To find where the density of Si (Ia-3) comes to 2.63 g/cm³, within 0.01 g/cm³, we vary the biaxial strain in the (001) plane and calculate each setting with PBEsol in Quantum ESPRESSO. Each candidate setting must come from this list: -2.4, -1.6, -0.8 and 0 %.

The first run, at −1.6 %, gives 2.66 g/cm³. The value so far is too high. Since stretching a crystal usually lowers its density, the next run moves to −0.8 %, which gives 2.63 g/cm³. This one is within the tolerance, and the search finishes.